Which crystal has a transverse speed of sound of 4.0 km/s, within 0.2 km/s? There are 14 crystals of space group P-4m2 to choose from. We calculate the transverse speed of sound for one at a time, with PET-OMAD-S in UPET 0.3.1. Start with what is known. Earlier calculations give the following mean nearest-neighbour distances for the candidates.

| candidate | mean nearest-neighbour distance (Å) |
|---|---|
| Al2Ga3InN6 | 1.9427 |
| GeC3 | 1.7170 |
| Mg2SeS | 2.4863 |
| Y3GaN4 | 2.1602 |
| Cd2TeSe | 2.6921 |
| In3CuSb2Se2 | 2.6288 |
| Al2W5Mo | 2.5429 |
| NaLi2AgS2 | 2.5926 |
| SnC3 | 1.7922 |
| In4AsP3 | 2.5604 |
| GeSnPb2 | 2.7972 |
| Cd4Se3S | 2.5955 |
| SiC3 | 1.6848 |
| Li3MgCd4 | 2.8588 |

What do earlier results tell us? For crystals of space group P-4m2, the transverse speed of sound is mostly lower when the mean nearest-neighbour distance is larger. We pick candidates with this in mind.

We start with In4AsP3. The result is 2.4 km/s. The result lies below the target. So we turn to Y3GaN4, which has a smaller mean nearest-neighbour distance of 2.1602 Å. Its value is 2.4 km/s. The value is below the target. The next candidate should have a smaller mean nearest-neighbour distance. We take SnC3, whose mean nearest-neighbour distance is 1.7922 Å. The result is 4.3 km/s. A straight line through the last two results puts the target at a mean nearest-neighbour distance of about 1.8503 Å. Of the crystals left, Al2Ga3InN6 comes nearest, with 1.9427 Å. It gives 4.0 km/s. This crystal is the one we were looking for.